### The share of Cl replaced by F at which LiCl (rock salt) reaches the wanted density

Our aim was to tune the share of Cl replaced by F until the density of LiCl (rock salt) came within 0.030 g/cm³ of 2.344 g/cm³. All runs were done in SIESTA with PBEsol. The runs were limited to 0, 25, 50, 75 and 100 %, so no other settings were available to us.

We started at 100 % and got 2.639 g/cm³. The value from the first run, at the extreme setting, was too high. With only one direction left to go, we moved on to 50 %. This run gave 2.215 g/cm³.

From a straight line through the last two runs we expect the target at about 65 %. The nearest setting is 75 %, giving 2.343 g/cm³. This meets the target of 2.344 g/cm³ within the tolerance, which ends the search.